Selection by band gap among crystals of two elements

Which of 13 crystals of two elements has a band gap of 3.357 eV, within 0.200 eV? To answer this, the band gap is computed for each candidate in turn, with PBEsol+D3 in SIESTA.

Known values of the mean atomic mass for all candidates are given in the table.

| candidate | mean atomic mass (u) |
|---|---|
| NaBr (rock salt) | 51.45 |
| CsO (P-62m) | 74.45 |
| InSe (R3m) | 96.90 |
| SiO2 (fluorite) | 20.03 |
| InN (wurtzite) | 64.41 |
| SiO2 (I4_1/amd) | 20.03 |
| Na2Te (antifluorite) | 57.86 |
| CO2 (P6_222) | 14.67 |
| SnSe2 (CdI2 type) | 92.22 |
| Au2O (Pn-3m) | 136.65 |
| SiS2 (Ibam) | 30.74 |
| CO2 (P4_12_12) | 14.67 |
| Bi2Te3 (R-3m) | 160.15 |

In selecting candidates, use was made of the observation that crystals of two elements with a higher mean atomic mass mostly have a smaller band gap, according to earlier results.

1. The first candidate is CsO, with a calculated band gap of 1.892 eV.
2. The value falls short of the target. The next candidate therefore has a lower mean atomic mass: NaBr, at 51.45 u, which gives 4.306 eV.
3. A linear estimate from the last two results places the target near a mean atomic mass of 60.49 u. The closest remaining candidate is Na2Te (57.86 u), which gives 2.210 eV.

Within the set of candidates, the search produced no match. According to the results and the rule governing the search, a mean atomic mass between 51.45 u and 57.86 u would be required. No untried candidate has a value in this interval. The result closest to it was 4.306 eV, for NaBr.